The biaxial strain in the plane normal to [001] required for the minimum direct gap of BN (zinc blende) to reach 8.82 eV, within a tolerance of 0.02 eV, is located by a series of PBEsol runs in the unnamed plane-wave code. The search was confined to the discrete settings 0, +0.69, +1.78 and +1.84 %.

At +1.84 %, a value of 8.39 eV is obtained. The value from the first run at an extreme setting was found to be too low, which left settings on one side only. +1.78 % was taken next and gave 8.40 eV. Proceeding further in the same direction, a calculation at 0 % is performed and gives 8.81 eV. This result is within the tolerance, so the search was concluded.